Data for films that contain cadmium: locating a given ionisation energy

The aim is to find which of 15 films that contain cadmium has an ionisation energy of 6.422 eV, to within 0.030 eV. The ionisation energy is calculated with r2SCAN in GPAW, one candidate at a time.

For each candidate, the band gap is already known from previous calculations and is tabulated below.

```
candidate          crystal structure    film  band gap (eV)
BaCdAsF(100)                  P4/nmm   4.4 Å           1.08
BeCd4Te3Se2(010)                  Cm   8.7 Å           2.01
CdBiS2Br(100)                   C2/m  13.3 Å           1.16
MgCdSe2(11-20)                  R-3m   3.9 Å           1.68
Cd3TeSe2(110)                 Cmc2_1   4.3 Å           2.55
Cd2PCl(11-20)                    R3m   6.5 Å           1.69
Cd3SeS2(010)                    Imm2   6.3 Å           1.89
CdS(11-20)                  wurtzite   4.1 Å           2.72
Cd2HgTe2Se(11-20)               P3m1   9.0 Å           1.36
Cd2SeS(11-20)                   R-3m   3.9 Å           1.32
Cd5Se2S3(010)                     Cm   4.2 Å           2.37
CdHgSeS(11-20)                  P3m1   8.5 Å           1.57
Cd5SeS4(100)                    Imm2   8.3 Å           1.99
CdHgS2(100)                   Pca2_1   7.2 Å           1.67
CdHg4S5(100)                    Imm2   8.3 Å           1.20
```

Earlier results for films that contain cadmium show that those with a larger band gap mostly have a higher ionisation energy. This trend, which holds for films that contain cadmium, guides the choice of candidates.

1. Beginning with MgCdSe2(11-20), the result is 5.609 eV.
2. The value is too low. A crystal with a larger band gap is taken next, Cd5Se2S3(010) (2.37 eV), and gives 6.109 eV.
3. That falls short, so the next candidate is Cd3TeSe2(110), with a larger band gap of 2.55 eV. The calculation gives 6.035 eV.
4. This goes against the rule of thumb: Cd3TeSe2(110) lies further from the target, showing that band gap is not the whole story. The search goes on. Since the result falls short of the target, CdS(11-20) is chosen next for its larger band gap of 2.72 eV. Its value is 6.404 eV.

The crystal sought has therefore been found, after four runs.